Searching crystals that contain mercury for a wanted effective hole mass

We search 13 crystals that contain mercury for an effective hole mass of 0.254 mₑ, within 0.030 mₑ, using PBEsol calculations in VASP, one candidate after another.

Before starting, look at the band gap of the candidates, which earlier calculations provide:

| candidate | structure | band gap (eV) |
|---|---|---|
| Cu2HgI4 | I-42m | 0.596 |
| GaInHgS4 | P2 | 1.301 |
| Ag6HgCl8 | Fm-3m | 0.755 |
| Li2HgSiSe4 | Aem2 | 1.697 |
| BaHg2Si2S7 | Pc | 1.858 |
| Mg3HgSe4 | Pm | 1.154 |
| ZnHgSnSe4 | I-4 | 0.623 |
| K2HgF4 | I4/mmm | 1.832 |
| Na4HgSb2 | R-3m | 0.647 |
| Zn2BeHgTe4 | I-42m | 0.983 |
| ZnCd2HgS4 | P-4m2 | 0.663 |
| K2Hg3Si2S8 | C2 | 1.567 |
| Zn5HgTe6 | P3m1 | 0.461 |

In earlier results for crystals that contain mercury, crystals with a larger band gap mostly show a larger effective hole mass. That is the rule used here to select candidates.

Starting with Li2HgSiSe4, the result is 0.896 mₑ.

Too high. A smaller band gap is needed, so Mg3HgSe4 (1.154 eV) is next, giving 0.351 mₑ.

Next, a linear estimate from the last two results gives a band gap of about 1.057 eV, so Zn2BeHgTe4 (0.983 eV) is calculated. It gives 0.172 mₑ.

The search ends here with no crystal found. The results and the guiding rule indicate that reaching the target of 0.254 mₑ would need a band gap between 0.983 eV and 1.154 eV. None of the remaining candidates has a band gap in that interval. Closest was Zn2BeHgTe4, at 0.172 mₑ.